In search of the right strain along [010] under uniaxial stress: the volume per atom of Nb2VRe (P2/m)

Using PET-OMat-S in UPET 0.3.1, I looked for the strain along [010] under uniaxial stress at which the volume per atom of Nb2VRe (P2/m) equals 16.245 Å³ to within 0.006 Å³. Only the following settings could be computed: -1, 0, +1 and +2 %.

The first calculation, at 0 %, comes out at 16.161 Å³. So far the value was too low. It is well established that stretching a crystal usually gives it more volume, so the next setting to try was +2 %, and it gave 16.241 Å³. This falls within the tolerance, and I stopped there.